We sought the strain along [0001] under uniaxial stress at which the maximum zone-centre phonon frequency without LO shift of MgZn3Se2S2 (P3m1) reached 352.20 cm⁻¹ to within 0.40 cm⁻¹, using MACE-MPA-0 calculations in MACE 0.3.16. The search was limited to the settings for which runs were possible, namely -2.25, -1.5, -0.75 and 0 %.

Starting at 0 %, we obtained 345.77 cm⁻¹.
With the first run at one end of the range and its value too low, the remaining settings all lay on one side. We ran -0.75 % next and obtained 349.01 cm⁻¹.
A linear estimate from the last two runs put the target near -1.49 %, so we ran at -1.5 %, the closest setting available. It gave 352.00 cm⁻¹.
This was within the tolerance, and the search ended after three runs.